At which biaxial strain in the (001) plane does the mean nearest-neighbour distance of FeCu2SnS4 (Fmm2) reach 2.3138 Å, within 0.0010 Å? This is answered with PBE calculations in VASP 6.6.1. Calculations can be carried out only at the following settings: -1.5, 0, +1.5 and +3 %.

The search starts at 0 %, which gives 2.3226 Å. Because stretching a crystal usually moves its atoms apart, a value that is too high indicates which side to search next. The choice is -1.5 %, giving 2.3133 Å. That result lies within the tolerance, so the search stops here after two runs.